Which of 10 crystals that contain titanium reaches a density of 6.0 g/cm³, within 0.2 g/cm³? We answer this with PBEsol in Quantum ESPRESSO, calculating one candidate at a time. Below, we list the mean atomic mass that is already known for each candidate.

| candidate | structure | mean atomic mass (u) |
|---|---|---|
| Ti2FeRuO6 | R3 | 35 |
| ScTiN2 | P-3m1 | 30 |
| TiVN2 | R-3m | 32 |
| Ti3S4 | P6_3/m | 39 |
| Zr2Ti2NbN5 | Immm | 44 |
| TiCrAlC | P3m1 | 35 |
| TiMo | CsCl type | 72 |
| MgTiB2O6 | R-3 | 19 |
| Ti2W5 | Fmmm | 145 |
| ZrTi3Si8 | Amm2 | 38 |

For crystals that contain titanium, earlier results link a higher mean atomic mass to a higher density in most cases, and the choice of the next candidate follows this trend.

For TiMo, the first candidate, the calculation yields 7.8 g/cm³. To bring the value down, the next candidate is Zr2Ti2NbN5, with a lower mean atomic mass of 44 u. It gives 6.9 g/cm³. Too high, so we choose Ti2FeRuO6, whose mean atomic mass is lower at 35 u. Its result is 6.0 g/cm³. This crystal reaches the target of 6.0 g/cm³ within the tolerance, and the search stops.